Using HSE06 in VASP 6.6.1, I calculate the band gap of one candidate at a time, looking among 11 crystals of space group I4/m for a value of 3.31 eV within 0.10 eV. Before these calculations, all structures were relaxed with PBEsol.

The table shows the mean atomic mass, which is known for all candidates.

```
candidate,mean atomic mass (u)
ZrTiPb2O6,64.9
LaTaPb2O6,83.0
Sr2HfSnO6,56.8
Ba2ZrPbO6,66.9
Sr2ZrSnO6,48.1
ScTaPb2O6,73.6
Sr2TiSnO6,43.8
Ca2TiPbO6,43.1
Sr2ZrTiO6,41.0
CdSn4Se5,98.2
Sr2TaGaO6,52.2
```

Guide for the choice: in earlier results for crystals of space group I4/m, crystals with a higher mean atomic mass have mostly had a smaller band gap.

My first run is for Sr2HfSnO6. The band gap is 5.94 eV. The result is above the target. Next is ScTaPb2O6, whose mean atomic mass is higher at 73.6 u. It gives 3.38 eV. This crystal fits the requirement. Search complete.